**Matching a required band gap among crystals that contain magnesium**

Task: find which of 10 crystals that contain magnesium has a band gap of 4.65 eV, within 0.10 eV. Band gap is calculated one candidate at a time with HSEsol in VASP 6.6.1. Crystal structures were relaxed beforehand with LDA. The table gives the known mean atomic mass of every candidate.

```
candidate           mean atomic mass (u)
MgH2 (rutile)                        8.8
Mg6TeSe5 (R3)                       55.7
Mg2CdHg2S5 (I-4m2)                  72.2
Mg6Te2SeS3 (P3m1)                   48.0
Mg2ZnHg3Te6 (Cm)                   123.4
MgSnSeS (R3m)                       63.5
MgZn2S3 (Cc)                        41.9
MgZnCdHg3Te6 (P1)                  130.8
MgZn2S3 (Imm2)                      41.9
Mg2CdO3 (P-3m1)                     34.8
```

Earlier results for crystals that contain magnesium show that those with a higher mean atomic mass mostly have a smaller band gap. This guides the choice of the next candidate.

Mg2CdHg2S5 is calculated first and gives 1.92 eV. The value is too low. MgH2, whose mean atomic mass is lower at 8.8 u, gives 4.70 eV. That meets the target within the tolerance. This crystal is the one sought, and the search ends here.